This search looks for the biaxial strain in the (0001) plane that brings the strain normal to the plane of Zn5Hg2TeS6 (R3m) to 0.7 %, to within 0.2 %, using LDA calculations in SIESTA. The workflow accepts -2, -1, +1 and +2 % as settings and no others.

At +1 %, the first run yields -0.8 %. -1 % is chosen next because the value is too low and a crystal that is stretched in a plane usually gets thinner across it. The calculation returns 0.8 %. The target of 0.7 % is met within the tolerance after two runs. Exactly 0.7 % would follow at about -0.87 %, by interpolation between the runs.